Searching crystals that contain sodium for a given band gap

Take 8 crystals that contain sodium. We're looking for a band gap of 1.77 eV, to within 0.20 eV. We compute one candidate at a time, with r2SCAN in the unnamed plane-wave code.

Earlier calculations gave the volume per atom for every candidate. The table lists them.

```
candidate            volume per atom (Å³)
NaBi2 (cubic Laves)                  34.4
BaNa2CdSb2 (Pmc2_1)                  31.4
NaSr (CsCl type)                     46.8
K4Na4ICl3O2 (Amm2)                   27.4
NaH3SeO5 (Cc)                        11.5
Na4LiH5 (I4/mmm)                     12.8
NaGaTe2 (I-42d)                      33.9
NaBiO3 (R-3)                         14.3
```

Here is a useful trend. Among crystals that contain sodium, when the volume per atom is larger, the band gap is mostly smaller. Earlier results show this. We follow it.

The first run is NaH3SeO5, and it gives 4.58 eV. Too high. So next we want a larger volume per atom. That's BaNa2CdSb2, at 31.4 Å³. It gives 0.41 eV. Linear estimate: a volume per atom of about 24.9 Å³. Closest remaining: K4Na4ICl3O2, at 27.4 Å³. Value: 1.75 eV. This crystal fits. The search ends here.